We want to find the biaxial strain in the (001) plane at which the minimum direct gap of Zr3GeO8 (I-42m) reaches 6.35 eV, within 0.02 eV. To answer this, we run calculations with HSE06@PBE in GPAW. Before these calculations, we relax the crystal structures with PBE. The calculations are possible at -1.6, -0.8, 0, +0.8 and +1.6 % and at no other setting.

We begin with a run at +0.8 %, which gives 6.05 eV.
This is too low, and one run does not show which way to move, so we make a second run at 0 %. It gives 6.15 eV.
A straight line through the last two runs reaches the target at about −1.60 %. The nearest available setting is −1.6 %, which gives 6.34 eV.
This meets the target of 6.35 eV within the tolerance, and the search finishes after three runs.